### Search over biaxial strain in the (001) plane for a set in-plane stress of Al2AsP (P-4m2)

Goal for Al2AsP (P-4m2): find the biaxial strain in the (001) plane that gives an in-plane stress of -1.5 GPa, to within 0.3 GPa. Runs are done in UPET at the PET-MAD-S 1.6 level. Calculations are limited to -2.4, -1.2, +1.2 and +2.4 %.

Run 1, at -2.4 %, yields -3.0 GPa. More stretching needs more tensile stress. With the value too low, that points to +1.2 % as the next setting. Result: 1.4 GPa.

Drawing a straight line through the two latest results points to roughly -1.2 %. At -1.2 %, the nearest setting, the value is -1.4 GPa. That is within the tolerance of the target, so the search stops here.